The task is to find the biaxial strain in the (001) plane at which Ga3Fe (P4_2/mnm) has a mean nearest-neighbour distance of 2.370 Å. A result within 0.002 Å counts. We use r2SCAN in GPAW. Our choice is limited to -1.2, 0, +1.2 and +2.4 %. Any other setting is outside what we can compute.

We begin with a run at 0 %. It returns 2.354 Å. We are too low at the moment. Recall that stretching a crystal usually moves its atoms apart. This points us to +2.4 %, which gives 2.381 Å.

Draw a straight line through the last two runs. It reaches the target at about +1.4 %. The nearest available setting is +1.2 %. It gives 2.370 Å. That is within the tolerance, so the search ends.